Runs with PBEsol in VASP are used to find the pressure at which ZrTiIr4 (F-43m) reaches a volume per atom of 15.80 Å³. A deviation of up to 0.05 Å³ is accepted. We can run at 0, 5, 10, 15 and 20 GPa. No other settings are possible.

A run at 0 GPa comes first. It gives 16.07 Å³. The current value is too high. The next setting follows from physics, because pressure lowers the volume per atom. We choose 10 GPa. It yields 15.53 Å³. A straight line through the two latest points suggests 5.0 GPa. Running at 5 GPa, as close as the settings allow, gives 15.79 Å³. The result lies within the tolerance. No further runs are needed.